At which biaxial strain in the (111) plane does the density of Ge (diamond) come to 5.381 g/cm³, within 0.010 g/cm³? Calculations with LDA in CP2K 2026.2 are used to answer this. Calculations are available only at the following settings: -0.75, 0, +0.75 and +1.5 %.

A first calculation at 0 % gives 5.519 g/cm³. As the result to date is too high, and because stretching a crystal usually lowers its density, the search moves to +0.75 %. This gives 5.452 g/cm³.

Drawing a straight line through the last two results gives about +1.54 % for the target. The run is made at +1.5 %, the nearest available setting, and yields 5.386 g/cm³. This value is acceptable, being within the tolerance, and the search concludes with three runs in all.